Search among films with (100) faces for a target ionisation energy

Among 12 films with (100) faces, an ionisation energy of 7.146 eV, within 0.100 eV, is sought. Each candidate is calculated in turn with PBE in the unnamed plane-wave code. Earlier calculations provide the mean nearest-neighbour distance listed below for each candidate.

\begin{tabular}{lrrr}
\hline
candidate & crystal structure & film & mean nearest-neighbour distance (Å) \\
\hline
MgZn3Cd2O6(100) & C2 & 15.2 Å & 2.00 \\
Mg2SnO4(100) & Pbam & 7.8 Å & 2.00 \\
TiWO5(100) & Pmn2\_1 & 5.7 Å & 1.78 \\
In2SbAs(100) & P-4m2 & 11.4 Å & 2.74 \\
B2Te5(100) & I4/m & 16.0 Å & 2.36 \\
ZnCd2Se2S(100) & I-4m2 & 4.2 Å & 2.45 \\
Sr2TiSnO6(100) & I4/m & 8.5 Å & 2.05 \\
AlIn2As2N(100) & Imm2 & 3.8 Å & 2.25 \\
PbSbClO2(100) & Cmcm & 11.4 Å & 2.31 \\
TiSiO4(100) & Cmmm & 12.6 Å & 1.79 \\
CdSO4(100) & Pmn2\_1 & 9.9 Å & 1.62 \\
Li3AgBrCl3(100) & I4mm & 12.9 Å & 2.48 \\
\hline
\end{tabular}

The choice is guided by earlier results for films with (100) faces: a larger mean nearest-neighbour distance usually comes with a lower ionisation energy.

The first candidate is ZnCd2Se2S(100), with an ionisation energy of 5.739 eV. The value lies below the target, so MgZn3Cd2O6(100) is chosen for its smaller mean nearest-neighbour distance, 2.00 Å. It yields 5.719 eV. Against the rule of thumb, MgZn3Cd2O6(100) moved the result away from the target. The mean nearest-neighbour distance does not decide alone. As the value falls short of the target, a candidate with a smaller mean nearest-neighbour distance is chosen, namely TiWO5(100) (1.78 Å), which yields 7.085 eV. This meets the target within the tolerance, so the search ends here with this crystal.